Goal: a volume per atom of 11.90 Å³, within 0.70 Å³. Candidates: 11 crystals that contain tin. Method: PBE in GPAW 26.7.0, one candidate per run. We already have the mean atomic mass for all candidates. They are listed here.

```
candidate,structure,mean atomic mass (u)
SnBi,NiAs type,163.8
GeSnTe2,P4/mmm,111.6
Ti3Sn,Cmcm,65.6
Au5PdSn2,Pmm2,166.1
CuAuSn,I4/mmm,126.4
MgCuSn,half-Heusler,68.9
MgCoSn2H6,Amm2,32.7
NaSn2BiO6,P4mm,56.5
SiSn3,P-4m2,96.1
HfTiSn2S8,C2/m,60.0
HfSnTe4,I-4,134.6
```

For crystals that contain tin, a higher mean atomic mass mostly means a larger volume per atom. We use this to choose the next candidate. We start with Au5PdSn2. The result is 19.10 Å³. Since the result is too high, we choose a crystal with a lower mean atomic mass. This is CuAuSn, at 126.4 u. Its result is 18.80 Å³. Above the target. Next candidate: SiSn3, with a lower mean atomic mass of 96.1 u. Result: 31.95 Å³. SiSn3 breaks the rule of thumb. Its result moved away from the target. Clearly mean atomic mass is not the only factor. We go on. Since the result is too high, we choose a crystal with a lower mean atomic mass. This is MgCoSn2H6, at 32.7 u. Its result is 11.71 Å³. That matches the target. The search stops here.